**Setting the formation energy of Sc3GaO6 (R3) by adjusting the share of Sc replaced by Al**

Problem: at which share of Sc replaced by Al does the formation energy of Sc3GaO6 (R3) reach -2.9324 eV/atom, within 0.0200 eV/atom? I answer this with SevenNet-0+D3(BJ) calculations in SevenNet. The settings available to me are 0, 33.3, 66.7 and 100 %, and nothing in between.

I start at 100 %, which gives -2.8359 eV/atom. Starting from the extreme setting gave a value that is too high, so I move inward to 33.3 %. The result is -3.0717 eV/atom. A straight line through the last two runs reaches the target at about 73 %. The nearest available setting is 66.7 %, which gives -2.9383 eV/atom. That is close enough to the target of -2.9324 eV/atom, and I stop.